## Finding the pressure that gives GeBi3SbTe7 (P3m1) a chosen band gap

We want the pressure at which GeBi3SbTe7 (P3m1) has a band gap of 0.36 eV, with a tolerance of 0.01 eV. Each run is a rev-vdW-DF2 calculation in Quantum ESPRESSO. For this question, the set of allowed settings is fixed: 0, 1, 2 and 4 GPa.

The first run, at 4 GPa, gives 0.21 eV. The result of the first run, made at the edge of the range of settings, was below the target. This leaves settings on one side only. Of these, 2 GPa is run next, with the result 0.27 eV. The linear estimate from the last two runs is about -1.0 GPa. At 0 GPa, the nearest available setting, the result is 0.36 eV. This result is within the tolerance, and the search ends after three runs.